Screening crystals that contain hafnium by minimum direct gap

The task was to find, among 8 crystals that contain hafnium, one whose minimum direct gap was 2.26 eV within 0.07 eV. Candidates were calculated one at a time with GFN1-xTB in tblite. Each candidate's mean nearest-neighbour distance, taken from earlier calculations, is given in the table.

| candidate | structure | mean nearest-neighbour distance (Å) |
|---|---|---|
| HfSi4GeN8 | F-43m | 1.93 |
| Zr3HfSe8 | P1 | 2.67 |
| HfSi2N4 | Imma | 1.87 |
| HfSi2N4 | R3m | 1.90 |
| Zr3HfSe8 | I-42m | 2.63 |
| HfSi5N8 | F-43m | 1.89 |
| Zr3HfS8 | P-4m2 | 2.53 |
| HfSi4GeN8 | I-4 | 1.78 |

Earlier results for crystals that contain hafnium showed that those with a larger mean nearest-neighbour distance mostly had a smaller minimum direct gap, and this guided the choice.

The first candidate was Zr3HfSe8 (I-42m), with a minimum direct gap of 0.53 eV.

The value fell short of the target, so we moved to a smaller mean nearest-neighbour distance and took HfSi2N4 (Imma) (1.87 Å), which gave 0.81 eV.

The result was below the target, so HfSi4GeN8 (I-4) came next, at a smaller mean nearest-neighbour distance of 1.78 Å. It gave 2.22 eV.

This was the crystal the search had been looking for, found after three runs.